**A search among crystals of three elements for a chosen formation energy**

Calculations with PBE+U in VASP were made, one candidate at a time, to find which of 13 crystals of three elements reached a formation energy of -2.679 eV/atom, within 0.100 eV/atom. The table below gives the mean atomic mass of every candidate, which was known beforehand.

```
candidate          mean atomic mass (u)
EuPt6B4 (P-3m1)                     124
Cs2Mn3O4 (C2/c)                      55
Ca4Fe2O7 (Cmce)                      30
Eu3Ga2Ni6 (Im-3m)                    86
Fe4Bi2O9 (P2_1/c)                    52
V4HgO10 (C2/m)                       38
Li2GdCu9 (P4/mbm)                    62
Mn3SnO8 (P6_3mc)                     34
Eu2CrC4 (Ibam)                       58
Gd3Tl10Fe (Pmmm)                    184
ZrFe2O5 (Cmcm)                       35
Mn3Sn2O9 (Cc)                        39
EuCd9Ni2 (P6/mmm)                   107
```

Among crystals of three elements, earlier results had shown that a higher mean atomic mass was mostly accompanied by a higher formation energy. I used this to choose the next candidate.

1. Starting with Cs2Mn3O4, the formation energy was found to be -1.769 eV/atom.
2. The value exceeded the target, and Ca4Fe2O7, whose mean atomic mass of 30 u was lower, was calculated next. It gave -2.689 eV/atom.

This was the crystal that had been sought, and the search ended there.